## Locating the biaxial strain in the (0001) plane at which Re (hcp) attains a target density

At which biaxial strain in the (0001) plane does the density of Re (hcp) come to 21.228 g/cm³, within 0.030 g/cm³? This question is addressed by LDA calculations performed with Quantum ESPRESSO. The settings considered here are limited to -0.75, 0, +0.75 and +1.5 %.

At 0 %, the first run returns 21.643 g/cm³. The present value is too high. Because stretching a crystal usually lowers its density, the appropriate next setting is +0.75 %, and this yields 21.434 g/cm³. A straight line through the last two runs reaches the target at approximately +1.49 %. The nearest available setting, +1.5 %, gives 21.230 g/cm³. This value meets the target within the tolerance, and no further calculations are required.

The runs are tabulated below in the order in which they were made.

```
strain (%)  density (g/cm³)
0                    21.643
0.75                 21.434
1.5                  21.230
```